For Cr3Ru3P2 (Pm), we search for the biaxial strain in the (010) plane that brings the density of states near the Fermi level to 0.798 states/eV per atom, accepting any result within 0.006 states/eV per atom. All runs use PBEsol in GPAW. Runs are available at -1, 0, +1 and +2 % and at no other settings.

A first calculation at 0 % returns 0.843 states/eV per atom. That is above the target. To learn which way to go we need a second point, and at −1 % the result is 0.799 states/eV per atom. The result is close enough to the target of 0.798 states/eV per atom, and no further runs are needed.